The search covers 11 crystals that contain tungsten and seeks a density of 15.87 g/cm³, within 0.40 g/cm³, using PBEsol in VASP for one candidate after another. Each candidate comes with a known mean atomic mass, given below.

| candidate | structure | mean atomic mass (u) |
|---|---|---|
| NbW4 | C2/m | 165.7 |
| ScWC2 | P6_3/mmc | 63.2 |
| Ni2W | Cmcm | 100.4 |
| TiW | P4/mmm | 115.9 |
| Sr2MgWO6 | P4/mbm | 47.9 |
| W2Mo2Si5Ge3 | Amm2 | 76.5 |
| Al5CuWMo | P4/mmm | 59.8 |
| TiW3 | P4/mmm | 149.8 |
| Hf2WGeO8 | Pmm2 | 61.8 |
| CrWN2 | Pmm2 | 66.0 |
| V2WCN2 | P3m1 | 54.3 |

Among crystals that contain tungsten, a higher mean atomic mass mostly goes with a higher density, according to earlier results. The search uses this to choose candidates.

The search starts with V2WCN2, whose density comes out at 9.88 g/cm³. Since the value lies below the target, the search picks TiW, whose mean atomic mass of 115.9 u is higher. It gives 12.05 g/cm³. The result falls short of the target. The search moves to a higher mean atomic mass and takes NbW4 (165.7 u), which gives 17.20 g/cm³. By a linear estimate, the target corresponds to a mean atomic mass of about 152.8 u. Of the candidates left, TiW3 with 149.8 u comes closest and returns 15.99 g/cm³. The search ends here, after four runs, with this crystal as the answer.